Question: at what biaxial strain in the (100) plane does the maximum zone-centre phonon frequency without LO shift of GaAl3As4 (Amm2) reach 358.69 cm⁻¹, within 1.00 cm⁻¹? I answered this with GFN1-xTB calculations in tblite. Only -2.4, -1.2, 0, +1.2 and +2.4 % can be run, and nothing in between.

The initial calculation at 0 % gives 343.87 cm⁻¹.

The value is below target. To find the direction, a second run at -1.2 % gives 351.21 cm⁻¹.

From a linear estimate the target lies at about -2.4 %, so next is -2.4 %, the closest available. It gives 359.32 cm⁻¹.

This meets the target within the tolerance. Total: three runs.